For Zr2Hf3O10 (I4/mmm), the biaxial strain in the (001) plane is sought at which the volume per atom equals 10.929 Å³ to within 0.040 Å³. The calculations employ PBEsol and were run in VASP. Calculations can be carried out only at the following settings: -1.5, 0, +1.5 and +3 %.

The initial run was made at 0 % and produced 10.662 Å³. The value obtained so far is too low. Since stretching a crystal usually gives it more volume, the next run was made at +1.5 %, which gives 10.925 Å³. The tolerance is met, and the search is accordingly closed.